### Al4InN5 (R-3m): mean nearest-neighbour distance against biaxial strain in the (0001) plane

We seek the biaxial strain in the (0001) plane at which Al4InN5 (R-3m) has a mean nearest-neighbour distance of 2.069 Å, to within 0.002 Å. The mean nearest-neighbour distance is calculated with SevenNet-l3i5 using SevenNet 0.13.0. Consider only -2.25, -1.5, -0.75 and 0 %, since runs at any other setting are not possible here.

The run at 0 % returns 2.080 Å.

The current result is too high. It is known that stretching a crystal usually moves its atoms apart. The search therefore moves to -0.75 %, which gives 2.070 Å.

This meets the target of 2.069 Å within the tolerance. The search ends after two runs.